Finding the pressure that gives TaNb3S8 (Imm2) a chosen volume per atom

For TaNb3S8 (Imm2), the volume per atom depends on the pressure. The search seeks a volume per atom of 18.1 Å³, within 0.1 Å³. The calculations use VASP with r2SCAN+D3(BJ). Runs can be made at 0, 1.5, 3 and 4.5 GPa only.

The search starts at 1.5 GPa. This gives 18.5 Å³.
The last result was too high. In general, pressure lowers the volume per atom. This led to 3 GPa as the next setting, with a result of 18.1 Å³.
The value is within the tolerance of the target, so the search stopped.